We look for a crystal among 11 crystals with the wurtzite structure whose minimum direct gap is 2.66 eV, to within 0.10 eV. Candidates are calculated one by one with r2SCAN in Quantum ESPRESSO 7.5. The crystal structures were relaxed beforehand with a different method, PBE. Before the search, we already know the mean atomic mass of each candidate, as listed below.

| candidate | mean atomic mass (u) |
|---|---|
| CuBr | 71.72 |
| ZnS | 48.72 |
| MgO | 20.15 |
| AlN | 20.49 |
| ZnO | 40.69 |
| SiC | 20.05 |
| CdS | 72.23 |
| BP | 20.89 |
| LiCl | 21.20 |
| CuCl | 49.50 |
| CuI | 95.22 |

Earlier results for crystals with the wurtzite structure show that those with a higher mean atomic mass mostly have a smaller minimum direct gap. This guides the choice of the next candidate.

For the first candidate, SiC, the minimum direct gap comes out as 4.40 eV.

The value is too high, which points to a higher mean atomic mass. The next choice, ZnS at 48.72 u, yields 2.60 eV.

That matches the target of 2.66 eV, so this crystal is the one sought.